The question is which of 10 crystals that contain selenium reaches a minimum direct gap of 4.9 eV, give or take 0.2 eV. Each candidate gets its own PBE0@PBE calculation in GPAW 26.7.0. Before any of this, the crystal structures were relaxed using r2SCAN.

The table below gives the mean atomic mass for all candidates, known in advance.

```
candidate    structure  mean atomic mass (u)
Cd6Te4SeS           P3                107.99
Rb2CdSe2O6        R-3m                 48.84
Cd3Se2S           P3m1                 87.87
GaAgSeS     I2_12_12_1                 72.16
CaSe         rock salt                 59.52
MgZnTeSe          P3m1                 74.06
CdPbSeS           Pmm2                107.66
Na2CdSe2O6        R-3m                 37.48
Zr3HfSe8         P-4m2                 90.33
MgSnTeSe          P3m1                 87.40
```

So to pick the next candidate, we lean on what earlier results show for crystals that contain selenium: those with a higher mean atomic mass mostly have a smaller minimum direct gap. We begin with Cd6Te4SeS and get a minimum direct gap of 1.8 eV. Since the result is below the target, we pick GaAgSeS with its lower mean atomic mass of 72.16 u. That gives 2.5 eV. This is too low. A crystal with a lower mean atomic mass is next. This is Na2CdSe2O6, with a mean atomic mass of 37.48 u. It gives 6.2 eV. A linear estimate from the last two runs points to a mean atomic mass of around 49.66 u. So next is Rb2CdSe2O6, at 48.84 u, and the result is 6.5 eV. So Rb2CdSe2O6 took us further from the target, even though mean atomic mass said otherwise. Mean atomic mass is only a rough guide, and the search continues. Since the result is above the target, we pick CaSe with its higher mean atomic mass of 59.52 u. That gives 4.9 eV. This one meets the target of 4.9 eV within the tolerance, which makes it the crystal we were after.